The share of Mg replaced by Ag at which Mg (hcp) reaches a target lattice parameter a

We look for the share of Mg replaced by Ag that brings the lattice parameter a of Mg (hcp) to 3.1657 Å within 0.0010 Å, using PBE in SIESTA. Runs are possible at 0, 2.78, 4.17 and 6.25 %, and at no other setting.

We start at 0 % and obtain 3.1874 Å.

We start at the end of the available settings, and the value comes out too high. The remaining settings all lie on one side, so we take 2.78 % next and find 3.1840 Å.

The value approaches the target without reaching it, so we run at 4.17 %. The result is 3.1655 Å.

That is close enough to the target 3.1657 Å, and the search ends. It takes three runs in total.

If we interpolate between the runs, the value reaches exactly 3.1657 Å at about 4.15 %.